Calculations with PBE in Quantum ESPRESSO 7.5 are carried out at several values of the biaxial strain in the (001) plane until the minimum direct gap of HfSiO4 (Cmmm) lies within 0.010 eV of 1.977 eV. Calculations are available at the following settings only: -1.2, 0, +1.2 and +2.4 %.

The first calculation, at +1.2 %, yields 1.822 eV. The value falls short of the target. As one run does not reveal the direction, 0 % is tried next, giving 1.894 eV.

Drawing a straight line through the two latest results gives roughly −1.4 %. The run is made at −1.2 %, the nearest available, and returns 1.982 eV. The result meets the target within the tolerance, and the search stops here, after three runs.

All runs are summarised in the table below, in chronological order.

| strain (%) | minimum direct gap (eV) |
|---|---|
| 1.2 | 1.822 |
| 0 | 1.894 |
| −1.2 | 1.982 |